For ScC (rock salt), the mean nearest-neighbour distance should reach 2.3043 Å, within 0.0009 Å. The task is to find the thickness of a film with (001) faces at which this happens. Each run is a PET-OMAD-S calculation in UPET 0.3.1. Runs are possible only at the following settings: 4.6, 9.3, 13.9 and 18.5 Å.

The first run, at 4.6 Å, gives 2.2873 Å. The first result, taken at the outermost setting, was under the target. The search can only move one way from there, so 13.9 Å followed, giving 2.3015 Å. The last change helped, but the target is still not met. The next setting, 18.5 Å, goes further in the same direction. It gives 2.3045 Å. This meets the target of 2.3043 Å. The answer is 18.5 Å, with 2.3045 Å. It took three runs in total.